A search through crystals that contain platinum for a given longitudinal speed of sound

This search aims to find which of 10 crystals that contain platinum reaches a longitudinal speed of sound of 4.953 km/s, to within 0.060 km/s. The calculations use MACE-MPA-0 in MACE 0.3.16, one crystal after another. Earlier calculations already provide the volume per atom of each candidate, listed in the table below.

```
candidate     structure  volume per atom (Å³)
Al4CoPt          P4/mmm                16.071
FeNi2Pt            Pmmm                12.558
PdPtSiGe         Pmc2_1                15.781
GaPt3        Cu3Au type                15.326
Cs2Pd2PtSe4        Fmmm                30.558
FePtSiGe           P2_1                13.990
Fe3Co4Pt           Cmmm                12.209
AgPt3        Cu3Au type                15.886
ScNbPt2            Amm2                17.584
CoCuPt             P3m1                13.245
```

In earlier calculations on crystals that contain platinum, a larger volume per atom has mostly been accompanied by a lower longitudinal speed of sound, which gives the search a sensible direction.

First in line is GaPt3, with a calculated longitudinal speed of sound of 4.094 km/s. The result falls short, which calls for a crystal with a smaller volume per atom. The choice falls on Fe3Co4Pt, at 12.209 Å³, and the calculation gives 5.403 km/s. Drawing a straight line through the two latest results suggests a volume per atom of roughly 13.281 Å³. The nearest remaining candidate is CoCuPt, at 13.245 Å³, which yields 4.610 km/s. Being too low, the result points towards a smaller volume per atom, so FeNi2Pt is tried next. Its volume per atom is 12.558 Å³, and it yields 4.994 km/s. The search ends with FeNi2Pt, which gives 4.994 km/s, close enough to 4.953 km/s, after four runs in all.